This search sought the pressure giving MnSe (rock salt) a density of 5.83 g/cm³, within 0.02 g/cm³. All runs used PBE with the unnamed code. Runs were possible only at 0, 2, 4 and 6 GPa.

At 6 GPa, the first run gave 6.11 g/cm³. The value so far was too high. Since pressure raises the density, the next run used 4 GPa, which gave 5.97 g/cm³.

The last two results, joined by a straight line, pointed to about 2.0 GPa. The nearest setting was 2 GPa, which gave 5.82 g/cm³. The result fell inside the tolerance, so no further runs were made. The search took three runs.